Which of 11 crystals of space group P6_3mc has a minimum direct gap of 0.70 eV, within 0.07 eV? We calculate the minimum direct gap candidate by candidate with PBE+D3(BJ) in CP2K 2026.2. Before the search starts, we list the formation energy of each candidate from earlier calculations.

```json
[
  {"candidate": "GaInSe2", "formation energy (eV/atom)": -0.508},
  {"candidate": "AlGa2N3", "formation energy (eV/atom)": -0.901},
  {"candidate": "GaS", "formation energy (eV/atom)": -0.765},
  {"candidate": "ZnS", "formation energy (eV/atom)": -0.911},
  {"candidate": "AlGa2Sb3", "formation energy (eV/atom)": -0.103},
  {"candidate": "AlGa2P3", "formation energy (eV/atom)": -0.500},
  {"candidate": "SnO2", "formation energy (eV/atom)": -1.367},
  {"candidate": "ZnHgS2", "formation energy (eV/atom)": -0.531},
  {"candidate": "AlGa2As3", "formation energy (eV/atom)": -0.340},
  {"candidate": "BiTeCl", "formation energy (eV/atom)": -0.636},
  {"candidate": "MgZn2O3", "formation energy (eV/atom)": -1.834}
]
```

Among crystals of space group P6_3mc, a higher formation energy has mostly gone together with a smaller minimum direct gap in earlier results, and the search makes use of this.

Candidate one is MgZn2O3, which yields 1.32 eV.

To lower the result, we pick SnO2, whose formation energy is higher at -1.367 eV/atom. The calculation gives 1.44 eV.

The rule of thumb fails for SnO2, so more than the formation energy matters here. We go on with the search. Since the result is too high, we go to a higher formation energy: AlGa2N3, at -0.901 eV/atom, gives 2.42 eV.

With AlGa2N3 we move away from the target despite its formation energy. We keep searching. Since the result is too high, we go to a higher formation energy: AlGa2As3, at -0.340 eV/atom, gives 0.66 eV.

This crystal matches the target of 0.70 eV, and the search stops after four runs.